**Which of the crystals of space group Fm-3m meets a set elastic constant C12**

Among 11 crystals of space group Fm-3m, one with an elastic constant C12 of 21 GPa, within 3 GPa, was sought. Candidates were calculated one after another with PBE in Quantum ESPRESSO. Earlier calculations had already given the volume per atom for every candidate. These values are shown in the table.

```json
[
  {"candidate": "K2ReBr6", "volume per atom (Å³)": 33.53},
  {"candidate": "Cs2SiF6", "volume per atom (Å³)": 20.82},
  {"candidate": "K2ReI6", "volume per atom (Å³)": 42.38},
  {"candidate": "Cs2PbF6", "volume per atom (Å³)": 23.94},
  {"candidate": "K2AlAgCl6", "volume per atom (Å³)": 26.09},
  {"candidate": "ZrNiF6", "volume per atom (Å³)": 16.45},
  {"candidate": "Na2TaNbO6", "volume per atom (Å³)": 12.59},
  {"candidate": "Ba2ZrPbO6", "volume per atom (Å³)": 15.67},
  {"candidate": "Li3Sb", "volume per atom (Å³)": 17.50},
  {"candidate": "Cs2GeF6", "volume per atom (Å³)": 21.62},
  {"candidate": "K2ReCl6", "volume per atom (Å³)": 28.29}
]
```

Earlier results for crystals of space group Fm-3m showed that those with a larger volume per atom mostly had a lower elastic constant C12. This trend guided the choice of candidates. The first candidate was Na2TaNbO6, with a calculated elastic constant C12 of 72 GPa. Above target, so the search moved to a larger volume per atom: K2ReCl6 (28.29 Å³) gave 9 GPa. From the last two points, a straight line gave about 25.30 Å³ for the volume per atom at the target. K2AlAgCl6, with 26.09 Å³, was nearest among those left and gave 21 GPa. This crystal met the target, so the search stopped here.